The goal is to find the strain along [0001] under uniaxial stress that brings the mean nearest-neighbour distance of Zn5Se2S3 (R3m) to 2.367 Å, with a tolerance of 0.001 Å. Each run is a Stillinger-Weber calculation in LAMMPS. Keep in mind that runs exist for -2.25, -1.5, -0.75 and 0 % only.

Starting at 0 %, we obtain 2.371 Å. So far the value is too high. Since stretching a crystal usually moves its atoms apart, the next run uses -0.75 %, which gives 2.368 Å. This is within the tolerance, so the search ends here.